### The density of states near the Fermi level across crystals of space group P-6m2 that contain iridium and how to hit a target

Using FLEUR with PBEsol, we calculate the density of states near the Fermi level of 10 crystals of space group P-6m2 that contain iridium one at a time until one comes within 0.030 states/eV per atom of 1.679 states/eV per atom. For guidance, the table below gives the known mean atomic mass of every candidate.

| candidate | mean atomic mass (u) |
|---|---|
| NiPtIr6 | 175.89 |
| CoIrRu2 | 113.32 |
| Mn2CoIrGe2 | 84.38 |
| Ir4SiGe | 144.93 |
| Al2CuIr | 77.43 |
| VCo2Ir2Ge | 104.31 |
| FeNiIr2 | 124.74 |
| NiIr3 | 158.84 |
| Co2NiIr | 92.19 |
| NiIrRu2 | 113.26 |

Looking at earlier results for crystals of space group P-6m2 that contain iridium, a higher mean atomic mass usually comes with a higher density of states near the Fermi level. The search makes use of this.

We begin with NiIr3, whose density of states near the Fermi level comes out as 1.367 states/eV per atom. That is too low, so we turn to a crystal with a higher mean atomic mass: NiPtIr6, whose mean atomic mass is 175.89 u. It gives 1.698 states/eV per atom. This crystal fits the target of 1.679 states/eV per atom, which ends the search.